# Screening films with (100) faces for a chosen electron affinity

Which of 14 films with (100) faces has an electron affinity of 2.98 eV, within 0.08 eV? We calculate the electron affinity one candidate at a time with PBE in CP2K 2026.2. The relaxed structures come from PBEsol. For each candidate, the band gap is known from earlier calculations:

| candidate | crystal structure | film | band gap (eV) |
|---|---|---|---|
| In2O3(100) | Pbcn | 8.0 Å | 1.2 |
| SiGe2Sn(100) | Pmn2_1 | 8.2 Å, H-capped | 1.1 |
| In3As2N(100) | Imm2 | 8.1 Å | 0.8 |
| BaLiTeF(100) | P4/nmm | 4.5 Å | 2.2 |
| MgSiO3(100) | Pnma | 7.4 Å | 3.4 |
| Sc5InN6(100) | C2/m | 9.5 Å | 0.6 |
| BaSrTiO4(100) | I4mm | 5.9 Å | 1.8 |
| Sc2TeSe2(100) | I-4m2 | 4.1 Å | 1.3 |
| AlIn2Sb2As(100) | Imm2 | 4.4 Å | 1.3 |
| NaGeNO(100) | Pca2_1 | 14.0 Å | 2.3 |
| ZnGeN2(100) | Pna2_1 | 8.2 Å | 1.2 |
| AlGa2In2As5(100) | Imm2 | 4.1 Å | 1.4 |
| TiAg4S4(100) | I-42m | 8.8 Å | 0.6 |
| Y2Si3N4O3(100) | P-42_1m | 11.4 Å | 1.6 |

For films with (100) faces, those with a larger band gap mostly have a smaller electron affinity. We use this to choose the next candidate. The search begins with BaSrTiO4(100). The result is 1.74 eV. Since the result is too low, the next candidate has a smaller band gap: In3As2N(100), at 0.8 eV, giving 4.25 eV. Since the result is too high, the next candidate has a larger band gap: Y2Si3N4O3(100), at 1.6 eV, giving 2.95 eV. That matches 2.98 eV. The search ends after three runs.